We search 8 films that contain arsenic for an ionisation energy of 4.356 eV, within 0.030 eV, running MS2 in VASP for one candidate at a time. The geometries were taken from an earlier relaxation with PBE. Earlier calculations give the following values of band gap for the candidates:

\begin{tabular}{lrrr}
\hline
candidate & crystal structure & film & band gap (eV) \\
\hline
Al5As4P(11-20) & R3m & 8.0 Å & 1.5 \\
AlGaIn2As4(010) & Cm & 10.5 Å & 1.1 \\
Al2GaAs3(010) & – & 12 Å, As at the surface & 1.3 \\
Al2GaAs2P(010) & – & 12 Å, P at the surface & 1.3 \\
Al2GaSbAs2(010) & – & 12 Å, Sb at the surface & 0.8 \\
In3AsP2(010) & Imm2 & 19.2 Å & 0.9 \\
CaCd2As2(11-20) & P-3m1 & 8.9 Å & 0.6 \\
AlGa2As3(11-20) & P3m1 & 8.1 Å & 1.3 \\
\hline
\end{tabular}

Among films that contain arsenic, a larger band gap has mostly gone with a higher ionisation energy in earlier results, and this guides which candidate we try.

The first candidate is AlGaIn2As4(010), with an ionisation energy of 5.198 eV.

That result is too high, so a crystal with a smaller band gap comes next: CaCd2As2(11-20), whose band gap is 0.6 eV. It gives 4.356 eV.

The value is within the tolerance, so the search ends with this crystal after two runs.